## Finding the strain along [11-20] under uniaxial stress for a target minimum direct gap in Ga2TeSe (P-6m2)

Target: a minimum direct gap of 0.60 eV ± 0.01 eV for Ga2TeSe (P-6m2), by adjusting the strain along [11-20] under uniaxial stress. Calculations: r2SCAN+rVV10, VASP. The crystal structures were relaxed beforehand with PBE+D3(BJ). Only the settings -2.4, -1.6, -0.8 and 0 % are available for runs.

At 0 %, the calculation gives 0.52 eV. Since the first run already sat at the end of the range and fell short of the target, only settings on one side are left. Next is -0.8 %: 0.59 eV. The result lies within the tolerance, and the search ends after two runs.